Reaching a target mean nearest-neighbour distance for GeO2 (P4_12_12) by varying the thickness of a film with (001) faces

To find the thickness of a film with (001) faces for which the mean nearest-neighbour distance of GeO2 (P4_12_12) equals 1.738 Å within 0.001 Å, we run a series of PBEsol calculations in the unnamed plane-wave code. The choice is restricted to the settings 7.2, 10.8, 14.4 and 18 Å, since runs are possible at these values only.

The first run, at 14.4 Å, gives 1.734 Å.
This is too low, and a single run does not show which way to go, so a second run follows at 10.8 Å. It gives 1.728 Å.
The last step went the wrong way, so the next run is at 18 Å, on the other side. It gives 1.738 Å.
With the result inside the tolerance around the target of 1.738 Å, the search is complete.